Using MACE 0.3.16 with MACE-MPA-0, we calculate the Young's modulus of 15 crystals that contain chromium one at a time until one comes within 8.00 GPa of 92.59 GPa. From earlier calculations, we have the following values of volume per atom for the candidates.

| candidate | volume per atom (Å³) |
|---|---|
| CrWSi2Ge2 (Amm2) | 13.858 |
| NbCrWN3 (P3m1) | 9.887 |
| NbCrN2 (P4/mmm) | 10.028 |
| CrC (rock salt) | 8.105 |
| Ta4Cr2N3 (C2/m) | 12.165 |
| Cr2Mo5 (Fmmm) | 14.696 |
| ZrTi5CrN7 (I4mm) | 9.973 |
| HfTiCrN3 (P3m1) | 9.777 |
| TaNbCr2O8 (C222) | 12.514 |
| NbCr2WN2 (P4mm) | 11.048 |
| CrFeO3 (R32) | 10.505 |
| Ba2CrSi2O8 (P4bm) | 15.045 |
| CrCoSn2 (P2/m) | 18.157 |
| LiCrRu2 (Heusler) | 12.302 |
| TaCrS2O2 (Cmmm) | 15.429 |

For crystals that contain chromium, a larger volume per atom has mostly gone along with a lower Young's modulus in earlier results. That trend guides which candidate to try. The first candidate is TaNbCr2O8, with a Young's modulus of 168.99 GPa. With the result above the target, we try Ba2CrSi2O8, whose volume per atom of 15.045 Å³ is larger. Its result is 89.28 GPa. It therefore matches the target of 92.59 GPa, and the search is complete.